# Finding the strain along [0001] under uniaxial stress at which Ga2O3 (R-3) reaches a set uniaxial stress

The task is to find the strain along [0001] under uniaxial stress at which Ga2O3 (R-3) has a uniaxial stress of −2.641 GPa, within 0.500 GPa. The runs use PBEsol in the unnamed plane-wave code. The setting must be one of -2.4, -1.2, +1.2 and +2.4 %, as no other runs are possible.

Run one is made at −2.4 % and gives −5.382 GPa. So far the result is too low, and more stretching needs more tensile stress. This points to +1.2 % as the next setting. It gives 2.669 GPa.

Next comes −1.2 %, the available setting nearest to −1.2 %, where a straight line through the last two runs reaches the target. It gives −2.689 GPa. Since this lies within the tolerance of the target value, no further runs are needed.

Each run mentioned above appears in the following table, in the order it was made.

```
strain (%)  uniaxial stress (GPa)
−2.4                       −5.382
1.2                         2.669
−1.2                       −2.689
```